Which of the crystals that contain chlorine reaches a target maximum zone-centre phonon frequency without LO shift

This brief searches 15 crystals that contain chlorine for one whose maximum zone-centre phonon frequency without LO shift is 96 cm⁻¹, to within 10 cm⁻¹. Each candidate is calculated in turn with PBE, using CP2K 2026.2. Below, the bulk modulus of each candidate is given as found in earlier calculations.

```
candidate	bulk modulus (GPa)
Li5BrCl4 (R-3m)	30.4
Li6HgCl8 (Fm-3m)	26.3
Cs2AgAsCl6 (Fm-3m)	25.2
Tl3BrCl2 (P-6m2)	16.6
Cs2Sn4Br5Cl5 (Cm)	7.0
CsRbICl (R3m)	10.4
Ca2PbCl6 (P-3m1)	37.6
Rb2WCl6 (Fm-3m)	11.1
LiCl (rock salt)	31.6
GaAuAsCl (I2_12_12_1)	29.4
CsPbI2Cl (Pmmm)	15.2
LaSc2S4Cl (P4/mmm)	56.7
CsGeI2Cl (Pmmm)	18.2
CsTlBrCl (P4mm)	10.4
Cs2SnPbCl6 (P4/mmm)	21.9
```

The choice here is guided by earlier results for crystals that contain chlorine: a higher bulk modulus mostly comes with a higher maximum zone-centre phonon frequency without LO shift.

For Cs2SnPbCl6, the first candidate, the calculated maximum zone-centre phonon frequency without LO shift is 225 cm⁻¹. Too high. A lower bulk modulus should help, so CsRbICl (10.4 GPa) comes next and yields 102 cm⁻¹. This crystal is the one that was looked for, and the search ends here.